The pressure at which the volume per atom of NbMoN2 (P-3m1) reaches 10.04 Å³ within 0.02 Å³ is sought. It is determined by PET-OMAD-S calculations with UPET. Runs are restricted to 0, 5, 10 and 15 GPa, and no other settings can be used.

The first run, at 0 GPa, gives 10.19 Å³.

It is known that pressure lowers the volume per atom. With the current value too high, 5 GPa was therefore chosen next, and 10.03 Å³ was obtained.

The target is met at 5 GPa with 10.03 Å³. In all, two runs were made.

Interpolating between the runs, a value of exactly 10.04 Å³ is expected at about 4.69 GPa.